We look for the biaxial strain in the (10-10) plane that brings the in-plane stress of Si (P6_3/mmc) to -1.2 GPa, within 0.2 GPa, calculating each setting with LAK in VASP. Only the settings -1, -0.5, +0.5 and +1 % are available, so the search is limited to these values.

Run one is at +0.5 %. It gives 1.2 GPa. Because more stretching needs more tensile stress and the current value is too high, the next setting to try is -1 %. This yields -2.4 GPa. The linear estimate from the last two runs puts the target near -0.50 %. We run at -0.5 %, the closest setting available, and get -1.2 GPa. This meets the target of -1.2 GPa within the tolerance. The search is complete.

The table below lists all runs described above, in the order in which they were made.

\begin{tabular}{lr}
\hline
strain (\%) & in-plane stress (GPa) \\
\hline
0.5 & 1.2 \\
-1 & -2.4 \\
-0.5 & -1.2 \\
\hline
\end{tabular}